The task is to pick, from 11 crystals of space group Pmmn, a crystal whose volume per atom is 14.7 Å³, within 0.3 Å³. The volume per atom is computed with r2SCAN+D3(BJ) in VASP, one candidate after another. The table below lists the mean atomic mass of each candidate, which is known in advance.

```
candidate  mean atomic mass (u)
VClO                       34.1
WMoS4                      68.0
ZrBrN                      61.7
CuS                        47.8
WMoSe4                     99.3
LaTe2                     131.4
AlClO                      26.1
ReMoS4                     68.4
ZrIN                       77.4
CuSe                       71.3
TiClO                      33.1
```

For crystals of space group Pmmn, earlier results show that those with a higher mean atomic mass mostly have a larger volume per atom. That helps decide which candidate to try next.

The first candidate is VClO, with a volume per atom of 16.3 Å³. This is too high. Going to a lower mean atomic mass leads to AlClO, at 26.1 u, which gives 14.6 Å³. With this result the crystal counts as a match for 14.7 Å³, and no further candidates need to be checked.